The question is which of 9 crystals of space group P4mm that contain germanium has a density of 13.3 g/cm³, within 0.3 g/cm³. The density is calculated with PET-OMat-S in UPET, one candidate at a time.

The table lists the known mean atomic mass of each candidate.

| candidate | mean atomic mass (u) |
|---|---|
| NiPdSiGe | 66.5 |
| BaSrAl7Ge | 48.6 |
| ScNbGe2Te2 | 89.7 |
| NiIrRuGe | 106.2 |
| TiGeO3 | 33.7 |
| CsSrAl7Ge | 48.2 |
| FeCoSiGe | 53.9 |
| Al2CoNi2Ge | 50.5 |
| CoIr3Si2Ge2 | 104.6 |

For crystals of space group P4mm that contain germanium, earlier results link the mean atomic mass to the density. A higher mean atomic mass mostly means a higher density. Candidates are chosen accordingly.

1. First, CsSrAl7Ge is tried. Its density is 3.4 g/cm³.
2. Since the value is too low, NiIrRuGe follows. Its mean atomic mass of 106.2 u is higher. The calculation gives 13.2 g/cm³.

This is the crystal looked for. The search concludes.